For ZnS (zinc blende), the pressure is varied until the calculated band gap equals 2.96 eV within 0.03 eV. All runs use PBEsol+D3 in SIESTA. Calculations are available only at the settings 0, 3, 6, 9 and 12 GPa.

A first calculation at 0 GPa gives a value of 2.43 eV. The result of the first run, made at an end of the range, is too low. Only settings on one side are left, and 6 GPa comes next, giving 2.79 eV. A linear estimate from the last two results places the target near 8.8 GPa. The closest setting that can be used is 9 GPa, and it yields 2.95 eV. This meets the target of 2.96 eV within the tolerance, and the search concludes after three runs.

The complete sequence of runs is shown in the table that follows, from first to last.

```json
[
  {"pressure (GPa)": 0, "band gap (eV)": 2.43},
  {"pressure (GPa)": 6, "band gap (eV)": 2.79},
  {"pressure (GPa)": 9, "band gap (eV)": 2.95}
]
```